I searched for the biaxial strain in the (0001) plane that gives In6SbAs2P3 (P31m) a maximum zone-centre phonon frequency without LO shift of 309.4 cm⁻¹, accepting a deviation of 1.0 cm⁻¹. All runs used PBE with the unnamed code. It should be said that the calculations are restricted to -2, -1, 0, +1 and +2 %.

At 0 %, the calculation gives 292.1 cm⁻¹.
Because the result is too low and the trend is not yet known, I ran a second calculation at -2 %. The result was 309.6 cm⁻¹.
This lies within the tolerance, so the search ends here.